There are 12 crystals that contain barium to choose from. We look for one with a formation energy of −0.73 eV/atom, within 0.10 eV/atom. The formation energy is calculated with r2SCAN in GPAW, one candidate at a time.

Each candidate comes with a known mean atomic mass. Here are the values.

```
candidate,mean atomic mass (u)
BaSrHfNbO6 (F-43m),59
BaBi2 (Cmcm),185
Ba3WSe6 (Fm-3m),107
Ba2SrTi3O9 (Pmm2),43
BaRuO3 (cubic perovskite),57
Ba4Ge2TeSe4S3 (Pm),88
Ba3Sr2CaO6 (P-62m),60
Ba2ScTaO6 (Pmm2),60
BaMg2 (P6_3/mmc),62
BaSr3Zr2O8 (Amm2),51
BaNiF4 (Cmc2_1),45
BaTiO3 (cubic perovskite),47
```

Among crystals that contain barium, a higher mean atomic mass mostly goes with a higher formation energy. This is known from earlier results. It guides the choice of candidates. We begin with BaRuO3, which gives −1.99 eV/atom. We are below the target. Next is Ba3WSe6, with a higher mean atomic mass of 107 u. Its result is −1.28 eV/atom. Too low. We move to a higher mean atomic mass and choose BaBi2 (185 u). The result is −0.75 eV/atom. This crystal meets the tolerance. The search ends after three runs.